The aim is to find the biaxial strain in the (001) plane at which ZrO2 (P2_1/c) has a density of 5.926 g/cm³, to within 0.010 g/cm³. Runs are made with PBEsol in Quantum ESPRESSO 7.5. Only the following settings can be run: -2, -1, 0, +1 and +2 %.

At 0 % the result is 5.864 g/cm³.

The value so far is too low. Since stretching a crystal usually lowers its density, the next setting should lie on the side that corrects this, so the next run uses -2 %. It gives 5.977 g/cm³.

Drawing a straight line through the last two points puts the target near -1.1 %. We run at -1 %, the closest setting, and get 5.924 g/cm³.

The result falls within the tolerance. No further runs are needed.